Target: density of states near the Fermi level of 0.341 states/eV per atom for LaYV2O6 (P-3m1), within 0.006 states/eV per atom. Setting to vary: strain along [0001] under uniaxial stress. Calculations with PBEsol in the unnamed code. We can compute at 0, +1.5, +3 and +4.5 % and at no other settings.

Initial setting 0 %. Got 0.450 states/eV per atom. The value from the first run was too high. That run was already at an end of the available settings. So the search moves to the one side left. Next is +3 %, with 0.363 states/eV per atom. Closer, still short. Further to +4.5 %. Result: 0.338 states/eV per atom. This meets the target of 0.341 states/eV per atom. Done after three runs.